# Screening crystals with the spinel structure for a target density

The aim here is to find which of 14 crystals with the spinel structure has a density of 6.05 g/cm³ within 0.20 g/cm³, calculating the density with PBE in VASP 6.6.1 for one candidate at a time. The following table gives the known mean atomic mass of each candidate.

```
candidate  mean atomic mass (u)
Ga2SnO4                   46.02
Cd2SnO4                   58.22
HfPd2N4                   63.91
ZnGa2O4                   38.40
Si4B2F                    21.85
FeAl2O4                   24.83
MgNb2O4                   39.16
Y2GeS4                    54.10
In2CdO4                   58.01
SrTi2O4                   35.34
Hf2TaN4                   84.85
SnBi2O4                   85.81
ZnAl2O4                   26.19
Hf2SiO4                   64.15
```

Among crystals with the spinel structure, a higher mean atomic mass has mostly gone along with a higher density in earlier results, which served as a guide in this search.

Starting with SrTi2O4, the calculation yields 4.41 g/cm³. Being too low, the result leads to Ga2SnO4, a candidate with a higher mean atomic mass of 46.02 u. Its calculation gives 5.92 g/cm³. The value is close enough to 6.05 g/cm³ to identify this crystal as the one sought, after two runs.